The aim is to find which of 13 cadmium-doped crystals has a maximum gap near the Fermi level of 1.553 eV, within 0.100 eV. The maximum gap near the Fermi level is calculated with r2SCAN in the unnamed plane-wave code, one candidate at a time. Earlier calculations give the distance to the site's neighbours of each candidate, listed below.

```
candidate   crystal structure                             defect  mean distance to neighbours (Å)
AlGa2InAs4              P-4m2         Cd-doped, cell of 32 atoms                             2.61
Zn2GaNO2               Cmc2_1         Cd-doped, cell of 36 atoms                             2.16
Al4Ga3P7                  R3m         Cd-doped, cell of 42 atoms                             2.52
Li2O             antifluorite         Cd-doped, cell of 48 atoms                             2.29
ScSbO4                    I-4         Cd-doped, cell of 48 atoms                             2.12
ZnGa2SiAs4              I-42m         Cd-doped, cell of 40 atoms                             2.58
InSe                        –  Cd-doped, sheet, cell of 32 atoms                             2.73
Sc2O3                    C2/m         Cd-doped, cell of 45 atoms                             2.27
AlGa2SbAs2               P3m1         Cd-doped, cell of 24 atoms                             2.64
Al3GaO6                    Cm         Cd-doped, cell of 40 atoms                             2.06
SiO2                   rutile         Cd-doped, cell of 48 atoms                             2.04
Al6GaP7                    Cm         Cd-doped, cell of 42 atoms                             2.52
AlCuSe2                 I-42d         Cd-doped, cell of 40 atoms                             2.66
```

In cadmium-doped crystals, earlier results link a larger distance to the site's neighbours mostly to a smaller maximum gap near the Fermi level. This trend guides which candidate comes next.

The search begins with Cd-doped Sc2O3, at 3.845 eV. This is too high, so a crystal with a larger distance to the site's neighbours is next: Cd-doped AlGa2SbAs2, at 2.64 Å. It gives 0.294 eV. Since the value falls short of the target, Cd-doped Al4Ga3P7 follows, with a smaller distance to the site's neighbours (2.52 Å) and a result of 1.542 eV. This crystal satisfies the target within tolerance and is the one sought.